This search seeks the pressure for which W4Si3Ge5 (Imm2) has a volume per atom of 13.6 Å³, with a tolerance of 0.1 Å³. Each run is a HISS+SOC calculation performed in the unnamed code. Calculations are available only at the following settings: 0, 5, 10 and 15 GPa.

The initial setting is 5 GPa. This gives 13.8 Å³. So far the value is too high. It is known that pressure lowers the volume per atom. The search therefore moves to 15 GPa, and the result is 13.3 Å³. A linear estimate from the two latest runs gives approximately 9.0 GPa. The nearest available setting is 10 GPa, where the result is 13.6 Å³. The target of 13.6 Å³ is thereby met within the tolerance, and the search stops here.